### Mg2ScSe3F (P-6m2): determination of the biaxial strain in the (0001) plane that yields a target mean nearest-neighbour distance

The target is a mean nearest-neighbour distance of 2.5294 Å for Mg2ScSe3F (P-6m2), with an accepted deviation of 0.0040 Å. The required biaxial strain in the (0001) plane is found from a series of PBEsol calculations in VASP. Calculations can be performed only at -3, -1.5, 0, +1.5 and +3 %.

The search is started at 0 %, where 2.5510 Å is found. So far the result is too high. It is known that stretching a crystal usually moves its atoms apart. The search is therefore moved to −1.5 %, and 2.5294 Å is obtained. This is within the tolerance around the target of 2.5294 Å, and the search is ended after two runs.